At which strain along [001] under uniaxial stress does the minimum direct gap of YTaGe2O8 (I-4m2) reach 3.090 eV, within 0.030 eV? Calculations with PBEsol in GPAW answer this. Values are available at 0, +1.5, +3 and +4.5 %. Other settings have no entries.

We start at 0 %. This gives 3.604 eV. At the end setting of the first run, the value was too high. So the search can only move one way. +1.5 % comes next, with a result of 3.465 eV.

A linear estimate places the target at about +5.5 %. So the next run is at +4.5 %, which gives 3.088 eV. This is close enough to 3.090 eV. The search is complete.